# Searching crystals that contain magnesium for a chosen band gap

Which of 9 crystals that contain magnesium has a band gap of 3.6 eV, within 0.1 eV? To answer this, we calculate the band gap with mBJ in VASP, one candidate at a time. These calculations start from structures that had been relaxed with PBEsol, not with the method used for the values themselves.

The table below gives the known mean atomic mass of each candidate.

```
candidate    structure  mean atomic mass (u)
MgZn2Se2S        I-4m2                    58
Mg3ZnSi2O8        R-3m                    23
MgSe          wurtzite                    52
MgZn2O3          P-3m1                    34
MgFeF4            Cmmm                    26
Mg3ZnSiGeO8       P3m1                    26
MgTiO3             R-3                    24
MgZnIn4O8        F-43m                    48
Na4Mg2SeS3        Fmm2                    32
```

In earlier results for crystals that contain magnesium, the mean atomic mass and the band gap have mostly moved in opposite directions, so that a higher mean atomic mass usually means a smaller band gap. We follow this pattern when choosing the next candidate. The first candidate is MgZn2O3, with a band gap of 3.8 eV. Too high. MgZnIn4O8, with a higher mean atomic mass of 48 u, comes next. It yields 3.6 eV. With this result the search ends: this crystal is the one that was looked for.